Calculations with Tersoff in LAMMPS 22 Jul 2025 are used to find the pressure that brings the volume per atom of Ge (diamond) to 21.495 Å³, within 0.070 Å³. Calculations can be done at 0, 1.5, 3, 4.5 and 6 GPa and at no other setting.

The first value, obtained at 1.5 GPa, is 22.201 Å³. It is known that pressure lowers the volume per atom. With the current value too high, the search continues at 4.5 GPa, which yields 21.460 Å³.

With this value the target of 21.495 Å³ is met, and no further run is needed. An interpolation between runs puts the exact value of 21.495 Å³ at about 4.36 GPa.